This study searches 16 crystals that contain nickel for a Drude plasma energy of 5.705 eV within 0.100 eV. Each candidate is evaluated in turn with PBEsol as implemented in the unnamed plane-wave code.

The table below gives the Fermi velocity of each candidate, taken from previous calculations.

| candidate | mean Fermi velocity (×10⁵ m/s) |
|---|---|
| Ti2NiMo (Heusler) | 3.46 |
| NiCu2Pt (P4/mmm) | 2.64 |
| AlNiCu2 (F-43m) | 8.11 |
| CoNiMo2 (Pmmm) | 3.56 |
| NiI (rock salt) | 6.18 |
| VNi3 (I4/mmm) | 2.73 |
| AlNiPt (I4mm) | 5.20 |
| InNiCu (I4mm) | 6.91 |
| BaNiCu2 (R3m) | 4.75 |
| NiCu2 (I4/mmm) | 4.39 |
| ZrAlNi2 (Heusler) | 3.37 |
| LaNiC2 (Amm2) | 2.92 |
| NiCuRu (P3m1) | 3.08 |
| TiAlNi2 (Heusler) | 3.08 |
| Ni3Sn (I4/mmm) | 3.95 |
| NiPtMo2 (Pmm2) | 3.33 |

In the case of crystals that contain nickel, earlier work shows that a higher Fermi velocity is largely associated with a higher Drude plasma energy, and the search is steered accordingly.

For the first candidate, AlNiCu2, the calculated Drude plasma energy is 7.859 eV.

With the value too high, a lower Fermi velocity is sought, and AlNiPt (5.20 ×10⁵ m/s) is selected. It returns 5.688 eV.

Agreement with 5.705 eV is achieved within the tolerance, identifying this crystal as the one sought.